We want the biaxial strain in the (001) plane at which YIn2N3 (C2/c) has a minimum direct gap of 1.649 eV, to within 0.020 eV, and we find it with r2SCAN calculations in VASP. The possible settings are -4.5, -3, -1.5 and 0 %. Runs at other values are not an option.

At 0 %, the first calculation comes out at 1.482 eV.

The opening run sat at one end of the range of settings, and its value was too low. With only one direction left to explore, we move to −3 %, which produces 1.679 eV.

Since the runs at −3 % and 0 % bracket the target, we try −1.5 %, which lies between them, and get 1.596 eV.

No setting hits the target. The target of 1.649 eV lies between the results for −3 % and −1.5 %, two neighbouring settings, yet neither comes within the tolerance. The closest is −3 %, at 1.679 eV. A straight line between the two results would reach the target at about −2.5 %.

For reference, here are all the runs, in the order they were carried out.

| strain (%) | minimum direct gap (eV) |
|---|---|
| 0 | 1.482 |
| −3 | 1.679 |
| −1.5 | 1.596 |